The aim is to find the biaxial strain in the (0001) plane at which the volume per atom of YAl2InO6 (R32) reaches 9.871 Å³, within 0.020 Å³. Calculations with PBE in Quantum ESPRESSO 7.5 are used to answer this. Runs can be performed at -3, -2, -1 and 0 %, and at no settings in between.

We start at 0 %, where the calculation yields 10.319 Å³. At this point the result is too high. It is known that stretching a crystal usually gives it more volume. This points the search toward −2 %, where the value is 10.020 Å³.

From the last two runs, a linear estimate puts the target at about −3.0 %. The closest setting available is −3 %, and there the result is 9.874 Å³. The result lies within the tolerance, and the search is complete after three runs.